This report follows a search among 13 crystals that contain titanium. The target is a band gap of 2.055 eV within 0.070 eV, and we calculate each candidate with LDA+U in SIESTA. A relaxation with PBE provides the crystal structures for these calculations.

Each candidate comes with a known mean atomic mass, listed below.

| candidate | mean atomic mass (u) |
|---|---|
| TiC2O6 (C222) | 18.65 |
| PbTiO3 (I4/mcm) | 60.61 |
| Na2TiWO6 (R3) | 37.37 |
| HfTiSi2N4O2 (P1) | 37.06 |
| PbTiO3 (cubic perovskite) | 60.61 |
| ZrTi3O8 (C222) | 30.23 |
| Ba2ZrTiO6 (P4/mmm) | 50.97 |
| TiSiCO6 (P2) | 20.44 |
| Ba2ZrTiO6 (Amm2) | 50.97 |
| TiO2 (Pbcn) | 26.62 |
| TiO2 (Pbca) | 26.62 |
| HfTiO4 (P2_1/m) | 48.39 |
| TiSi2O6 (C2) | 22.23 |

Earlier results for crystals that contain titanium show that those with a higher mean atomic mass mostly have a smaller band gap, and this guides the choice.

First we calculate Na2TiWO6 and obtain 2.221 eV. We are above the target and move to a higher mean atomic mass: HfTiO4, at 48.39 u, yields 3.526 eV. The result for HfTiO4 moves away from the target, against the rule of thumb, so mean atomic mass does not decide everything. We continue the search. We are above the target and move to a higher mean atomic mass: PbTiO3 (cubic perovskite), at 60.61 u, yields 1.984 eV. The result is too low, so we move to a crystal with a lower mean atomic mass: Ba2ZrTiO6 (P4/mmm), with 50.97 u. It gives 2.053 eV. Ba2ZrTiO6 (P4/mmm) meets the target with 2.053 eV, after four runs.